I searched for the strain along [001] under uniaxial stress at which the minimum direct gap of ZrHfTi2O8 (C222) comes to 2.24 eV, with a tolerance of 0.01 eV, running PBEsol in VASP. The only settings I can do runs at are 0, +1.2, +2.4 and +3.6 %.

First I tried +3.6 %. That gives 2.13 eV. A run at one limit of the range gave a value that is too low. The search can only move inward from there. Next comes +2.4 %, with a result of 2.17 eV. A straight line through the last two runs reaches the target at about +0.3 %. The nearest setting I can use is 0 %, which gives 2.24 eV. This is close enough to 2.24 eV, so no further runs were needed.